Using PET-OMat-S in UPET, the strain along [010] under uniaxial stress was adjusted from run to run to bring the density of FeCo9 (Amm2) to 9.22 g/cm³, within 0.01 g/cm³. The available settings are limited to -3, -2, -1 and 0 %.

The first run, at −1 %, gives 9.10 g/cm³.

It is known that stretching a crystal usually lowers its density. As the value at this point was too low, −2 % was chosen next and returned 9.15 g/cm³.

Drawing a straight line through the last two results puts the target near −3.4 %. At −3 %, the nearest setting available, the value is 9.22 g/cm³.

The value is accepted, being within the tolerance, and the search ends.